Here 11 crystals that contain nitrogen are screened for a band gap of 0.59 eV, within 0.10 eV. The band gap of each candidate is computed separately with SCAN in GPAW. The structures were not relaxed at the level used here. They were relaxed beforehand with PBE. The table below gives the known mean atomic mass for every candidate.

| candidate | mean atomic mass (u) |
|---|---|
| HfTa2N3 (P-3m1) | 97.07 |
| WN (wurtzite) | 98.92 |
| AlGaIn2N4 (P-42m) | 47.80 |
| ScN (rock salt) | 29.48 |
| AlGaInN3 (P3m1) | 42.26 |
| YAl3B2N6 (P3m1) | 22.96 |
| Ni4N (Pm-3m) | 49.76 |
| AlN (zinc blende) | 20.49 |
| MgSnN2 (P3m1) | 42.76 |
| AlGa5N6 (Cm) | 38.30 |
| InN (wurtzite) | 64.41 |

Earlier results for crystals that contain nitrogen point to a relation between mean atomic mass and band gap. A higher mean atomic mass mostly comes with a smaller band gap. The search is guided by this relation. The first candidate is MgSnN2. Its band gap comes out as 0.00 eV. A result that is too low calls for a lower mean atomic mass. The candidate ScN has 29.48 u. It yields 0.41 eV. A straight line through the last two points indicates a mean atomic mass of about 23.65 u, and YAl3B2N6, whose mean atomic mass of 22.96 u is the nearest among the rest, returns 2.64 eV. The search closes here without a result. The rule that guided it, applied to the values obtained, calls for a mean atomic mass from 22.96 u to 29.48 u. No untried candidate lies in that range. Of the crystals computed, ScN came closest, with 0.41 eV.